For CsPbBr2Cl (P4/mmm), the aim is a lattice parameter a of 5.9255 Å, within 0.0080 Å, by adjusting the pressure. Each run is calculated with PBE in GPAW 26.7.0. No settings other than 0, 0.5, 1, 1.5 and 2 GPa were accessible to the calculations.

At 1.5 GPa, the first run yields 5.8876 Å.
It is known that pressure usually shortens the lattice parameters. As the current value is too low, the next run uses 0.5 GPa and gives 5.9713 Å.
A straight line through the last two runs reaches the target at about 1.05 GPa. The nearest available setting, 1 GPa, gives 5.9273 Å.
This lies within the tolerance, and the search ends after three runs.

Each run described above appears in the table below, in the order carried out.

\begin{tabular}{lr}
\hline
pressure (GPa) & a (Å) \\
\hline
1.5 & 5.8876 \\
0.5 & 5.9713 \\
1 & 5.9273 \\
\hline
\end{tabular}